For Hf3NbO8 (Pm-3m), the aim is to locate the pressure at which the density equals 10.179 g/cm³ within 0.008 g/cm³. The runs below were done with PBEsol in VASP 6.6.1. For this question the available runs cover 0, 1.5, 3 and 4.5 GPa only.

The search begins at 3 GPa, where the result is 10.132 g/cm³. The value so far is too low, and since pressure raises the density, the next setting to try is 4.5 GPa, which gives 10.184 g/cm³. The value is close enough to the target of 10.179 g/cm³, which ends the search after two runs. Exactly 10.179 g/cm³ would correspond, by interpolation between the runs, to about 4.36 GPa.